# A target formation energy among crystals that contain aluminium

The question: which of 10 crystals that contain aluminium has a formation energy of -2.6134 eV/atom, within 0.1000 eV/atom? The formation energy is calculated with MACE-MPA-0 in MACE, one candidate at a time.

For each candidate, earlier calculations provide the volume per atom. These values are collected below.

```
candidate       structure  volume per atom (Å³)
AlGa3SbPN2             Pm                  17.9
Al3Ga2In6BSb12         P1                  31.9
Al4In3As6P             Cm                  25.4
Ti4AlCdC2           P-6m2                  14.5
Ti2AlGa            P4/mmm                  15.9
YAlGe                Cmcm                  20.4
TiAlN                P31m                  11.5
TiNbAlO6           P4_2nm                  10.7
Nb2Al5Ga             C222                  15.5
TiAl3Cu              P3m1                  16.4
```

Earlier results on crystals that contain aluminium help here. Where the volume per atom is larger, the formation energy is mostly higher. The next candidate is chosen on this basis. We calculate Al3Ga2In6BSb12 first. Its formation energy is -0.0444 eV/atom. The last result is too high. So the next candidate has a smaller volume per atom: TiAl3Cu, at 16.4 Å³. It gives -0.1369 eV/atom. Above the target, so we move to a smaller volume per atom. TiNbAlO6 (10.7 Å³) yields -2.9843 eV/atom. The linear estimate from the last two results is a volume per atom of about 11.4 Å³. Among the remaining candidates, TiAlN is nearest, with 11.5 Å³. The result is -0.9221 eV/atom. The search ends here without a match. From the results so far and the rule that guided the search, the wanted crystal should have a volume per atom between 10.7 Å³ and 11.5 Å³. None of the untried candidates has a volume per atom in that range. The closest result was that of TiNbAlO6, at -2.9843 eV/atom.